# Searching crystals that contain calcium for a target shear modulus

In this example we had 13 crystals that contain calcium and wanted to find one with a shear modulus of 54.17 GPa, within 3.00 GPa. We calculated the shear modulus with HSE06 in the unnamed code, one candidate at a time.

For each candidate, the formation energy was available from earlier calculations, and we gathered these values into the table below.

```
candidate             formation energy (eV/atom)
BaCaAlRuO6 (F-43m)                         −2.33
Ba2SrCaLi4Bi4 (C2/m)                       −0.97
Ca2Ti2O5 (P4/mmm)                          −2.97
CaPbO3 (R-3)                               −1.75
CaMg2Hg3O6 (C2/m)                          −1.59
CaSiF6 (Fm-3m)                             −3.67
Ca6SiGeO2 (P4/mmm)                         −1.55
Ca2MgHg3O6 (C2/m)                          −1.67
CaMgGaAgSe4 (I-4)                          −1.11
Ca3MgC4N8 (R-3m)                           −0.83
Ca2AuBrO2 (R-3m)                           −2.12
BaSr2CaSb2O (I4mm)                         −1.69
Ca2AlRuO6 (Fm-3m)                          −2.37
```

Among crystals that contain calcium, a higher formation energy had mostly gone together with a lower shear modulus in earlier results. This pattern helped us decide which candidate to try.

1. The search started with Ca3MgC4N8. The calculation gave 25.68 GPa.
2. Too low. We moved to a crystal with a lower formation energy and chose Ca6SiGeO2, at −1.55 eV/atom. Its result was 55.18 GPa.

The value lay within the tolerance, so this crystal was the one, and the search was complete after two runs.